For MgGeN2 (P3m1), the goal is a lattice parameter c of 5.31 Å within 0.01 Å, and PET-OMAD-S calculations in UPET are used to find the share of Ge replaced by Si that achieves it. Only the settings 0, 33.3, 66.7 and 100 % were available for the calculations, and any answer must be drawn from them.

The first run, at 0 %, gives 5.38 Å. With the first run at a limit of the range and its value too high, the search could move in one direction only. It turned next to 33.3 %, and the result was 5.35 Å.

Drawing a straight line through the last two results places the target near 78 %. The run at 66.7 %, the nearest possible setting, gives 5.31 Å. The value is therefore acceptable, and the search concludes after three runs in total.